Which of 12 crystals that contain lanthanum has a volume per atom of 15.020 Å³, within 0.600 Å³? To answer this, PBEsol calculations in GPAW were run for one candidate at a time. Each candidate's mean atomic mass was available in advance and is tabulated here.

| candidate | mean atomic mass (u) |
|---|---|
| LaCo3Si2 (P6/mmm) | 61.98 |
| LaMg2Ge2 (P-3m1) | 66.56 |
| LaNi2Si (R-3m) | 71.10 |
| LaAl2Ge2 (P-3m1) | 67.63 |
| Ba3LaAs2 (Immm) | 116.79 |
| Li3LaBi2 (P-3m1) | 96.28 |
| LaYO3 (P3m1) | 55.16 |
| LaNbO4 (Pmn2_1) | 49.30 |
| LaSbTe (P4/nmm) | 129.42 |
| LaAl3 (P6_3/mmc) | 54.96 |
| LiLaPbP2 (Pmmm) | 83.00 |
| LaAl2 (cubic Laves) | 64.29 |

The search drew on earlier results for crystals that contain lanthanum, in which a higher mean atomic mass mostly coincided with a larger volume per atom.

1. The first calculation, for LaAl2, returned 21.867 Å³.
2. Above target, so the search moved to a lower mean atomic mass: LaNbO4 (49.30 u) gave 15.273 Å³.

This was the crystal sought, and the search for 15.020 Å³ ended after two runs.